## Pressure needed for a chosen band gap in SrSe (rock salt)

We looked for the pressure at which the band gap of SrSe (rock salt) comes to 2.49 eV, allowing a tolerance of 0.01 eV. Each run used rSCAN in GPAW. Calculations are available only at the following settings: 0, 1, 2 and 4 GPa.

The search begins at 0 GPa, which gives 2.65 eV. The first run sat at one end of the available settings and its value came out too high. That leaves only the settings on one side, so the next run uses 1 GPa, which gives 2.61 eV. A straight-line estimate through the last two runs lands at about 4.0 GPa. Since 4 GPa is the nearest available setting, that was run next, giving 2.49 eV. This is within the tolerance of the target, so the search stops here after three runs.